Effect of biaxial strain in the (001) plane on the density of Ba2LaAg5S6 (C2/m)

Calculations with PBEsol, performed in VASP 6.6.1, are used to determine the biaxial strain in the (001) plane at which Ba2LaAg5S6 (C2/m) attains a density of 5.838 g/cm³, within 0.020 g/cm³. Calculations can be carried out only at the following settings: -2.4, -1.2, 0, +1.2 and +2.4 %.

A first calculation at 0 % gives a value of 5.937 g/cm³. At this stage the result was too high. It is known that stretching a crystal usually lowers its density. Accordingly, the search moved to +2.4 %, where the calculated value was 5.763 g/cm³. A straight line through the last two runs reaches the target at about +1.4 %. The nearest available setting, +1.2 %, gives 5.850 g/cm³. As this is within the tolerance of the target value, no further runs were made. The search required three runs.